Which biaxial strain in the (10-10) plane gives Ga3AlN4 (P3m1) the density I wanted

At what biaxial strain in the (10-10) plane does Ga3AlN4 (P3m1) reach a density of 5.40 g/cm³, within 0.01 g/cm³? I worked it out with PBEsol calculations in the unnamed code. For this I'm restricted to runs at -0.5, 0, +0.5 and +1 %.

At -0.5 % the first calculation gives 5.48 g/cm³. The result so far is too high, and stretching a crystal usually lowers its density. That points to 0 %, and the run there gave 5.44 g/cm³. Linearly, the last two runs point to about +0.50 %. I used +0.5 %, the nearest available setting, which comes out at 5.40 g/cm³. That meets the target within the tolerance, after three runs.